# Search among crystals of four elements for a specified maximum zone-centre phonon frequency without LO shift

The aim was to find which of 14 crystals of four elements has a maximum zone-centre phonon frequency without LO shift of 276 cm⁻¹ to within 20 cm⁻¹. Candidates were calculated one after another with MACE at the MACE-MPA-0+D3(BJ) level. The following table lists the candidates together with their mean nearest-neighbour distance, taken from earlier calculations.

```
candidate    structure  mean nearest-neighbour distance (Å)
NaZr2BiO6         P4mm                                2.118
LaAl2BiO6        P-3m1                                1.965
SrMnSeO6          P312                                1.914
GaSbI3Cl3           P3                                2.582
AlGaBi2O6          R-3                                2.025
Y2ZrZnO6        P2_1/c                                2.108
LaNbPb2O6         Amm2                                2.088
TaNbAg2O6          R-3                                2.083
Cs2MgS2O6         R-3m                                1.895
LiBiBr2Cl2        Cmmm                                2.681
Y2Sc3GaN6           Cm                                2.210
Al2Ga2InSb5        R3m                                2.668
NbCu3Te2S2        Cmm2                                2.396
YScAlN3           Imm2                                2.147
```

Candidates were selected with the help of earlier results for crystals of four elements, which show that a larger mean nearest-neighbour distance mostly coincides with a lower maximum zone-centre phonon frequency without LO shift.

1. Initially, NbCu3Te2S2 was calculated, and its maximum zone-centre phonon frequency without LO shift was found to be 398 cm⁻¹.
2. The result lay above the target. Accordingly, a candidate with a larger mean nearest-neighbour distance was selected, namely GaSbI3Cl3 (2.582 Å), which gave 287 cm⁻¹.

With this value, the crystal sought was found, and no further candidates were examined.